## Searching among crystals that contain ruthenium for a prescribed linear thermal expansion coefficient at 300 K

To identify, among 12 crystals that contain ruthenium, a crystal with a linear thermal expansion coefficient at 300 K of 12.83 ×10⁻⁶/K to within 0.20 ×10⁻⁶/K, PET-OMAD-S calculations in UPET 0.3.1 are carried out for one candidate after another.

The shear modulus of every candidate is already known from previous calculations. The values are as follows.

```
candidate,structure,shear modulus (GPa)
HfNiRuSi2,I-4m2,85.8
Al4CoRu3,Im-3m,108.8
RuOs3Si4,Im-3m,128.5
Ti2CuRu,P4/mmm,65.3
Ba2RuH6,Fm-3m,20.0
IrRu,P-3m1,190.9
TiNbRu6,P4/mmm,105.5
CaRu2As2,I4/mmm,55.5
Al8Ru3Os,Immm,110.9
LiIn2Ru,Heusler,43.1
NbAlRu2,P4/mmm,115.6
AlRu2W,Heusler,59.0
```

Which candidate to try is decided with reference to crystals that contain ruthenium, for which earlier work shows that a higher shear modulus is mostly accompanied by a smaller linear thermal expansion coefficient at 300 K. We begin with Al4CoRu3, which gives 8.49 ×10⁻⁶/K. To raise the result, a candidate with a lower shear modulus is needed, and LiIn2Ru (43.1 GPa) is calculated next, giving 12.94 ×10⁻⁶/K. As the value lies within the tolerance of the target, this crystal is the one sought, found after two runs.